The goal is an in-plane stress of 0.884 GPa for Ba2TeS (R-3m), within 0.090 GPa, by adjusting the biaxial strain in the (0001) plane. The runs below were done with r2SCAN in VASP. Of all the settings one might want, only -1.5, -0.75, +0.75 and +1.5 % can actually be computed.

A first run at +0.75 % comes out at 0.432 GPa.

The value so far is too low. Since more stretching needs more tensile stress, the next setting to try is +1.5 %, which gives 0.849 GPa.

That is within tolerance of the target, so the search stops here.